### Candidate search for a specified formation energy among crystals of space group Cm that contain sulfur

Calculations with PBE+D3(BJ) in VASP 6.6.1 were run on one candidate at a time to find which of 11 crystals of space group Cm that contain sulfur had a formation energy of −0.85 eV/atom, within 0.02 eV/atom. Earlier calculations had already given volume per atom for every candidate. These values are listed below.

```
candidate,volume per atom (Å³)
MoSeS,18.513
GeSn2Se4S2,23.392
NbPS4,17.749
Mo3Se5S,19.284
Mo4Se3S5,18.151
As2SeS2,21.324
W3TeS5,18.764
Pt2SnSe5S,21.204
ZrPdWS6,18.486
WMo2Se3S3,18.589
TiMoS4,17.322
```

For crystals of space group Cm that contain sulfur, earlier results indicated that formation energy mostly rose with volume per atom, with a larger volume per atom giving a higher formation energy. Candidates were chosen accordingly.

For the first candidate, As2SeS2, the calculated formation energy was −0.17 eV/atom. To bring the value down toward the target, TiMoS4 was taken next for its smaller volume per atom of 17.322 Å³. The result was −1.07 eV/atom. A straight line through the last two results gave about 18.300 Å³ for the volume per atom at the target. The candidate left closest to this was Mo4Se3S5, at 18.151 Å³, and it gave −0.88 eV/atom. A straight line through the last two results put the target at a volume per atom of about 18.282 Å³. Of the remaining candidates, ZrPdWS6 came nearest, with 18.486 Å³, and it gave −0.87 eV/atom. This crystal met the tolerance, and the search ended with it. In total, four runs were made.